To find the biaxial strain in the (001) plane giving Ba2HfTiO6 (Fm-3m) a mean nearest-neighbour distance of 2.1206 Å (tolerance 0.0020 Å), a series of PBEsol calculations was run in the unnamed code. Settings other than -3, -2, -1 and 0 % cannot be run.

At 0 %, the calculated value is 2.1668 Å. Given that the present value is too high and that stretching a crystal usually moves its atoms apart, the appropriate next setting is -1 %. It gives 2.1514 Å. A linear estimate from the last two points puts the target near -3.0 %. The run at -3 %, the closest available setting, gives 2.1216 Å. This is within the tolerance, and the search ends.